At which shear strain between [110] and [001] does the mean nearest-neighbour distance of Ag (fcc) come to 2.818 Å, within 0.002 Å? This is determined below with PBEsol in VASP 6.6.1. The settings considered here are restricted to 0, +1.5, +3 and +4.5 %.

The search is begun at +1.5 %, where 2.849 Å is found. Since the value is too high and the direction of change is not yet known, a second calculation is carried out at 0 %, yielding 2.865 Å. From a straight line through the two most recent results, the target is expected at about +4.4 %. The run is made at +4.5 %, the nearest available setting, and gives 2.819 Å. The result is therefore sufficiently close to the target of 2.818 Å, and no further runs were needed.